## Adjusting the biaxial strain in the (11-20) plane to reach a wanted volume per atom in Ce2CdHgO6 (R32)

The task is to find the biaxial strain in the (11-20) plane that brings the volume per atom of Ce2CdHgO6 (R32) to 15.71 Å³, within 0.02 Å³. Each run is a calculation with CHGNet 0.3.0+D3(BJ) in the chgnet package. The allowed settings are 0, +1.2, +2.4 and +3.6 %, and no others.

We begin at 0 %. The result is 15.43 Å³. We have a value that is too low. It is known that stretching a crystal usually gives it more volume. That points the search toward +1.2 %. With +1.2 % we obtain 15.58 Å³. A straight line through the last two runs reaches the target at about +2.2 %. The nearest available setting is +2.4 %. It gives 15.71 Å³. The result agrees with the target 15.71 Å³ within the tolerance. We stop after three runs.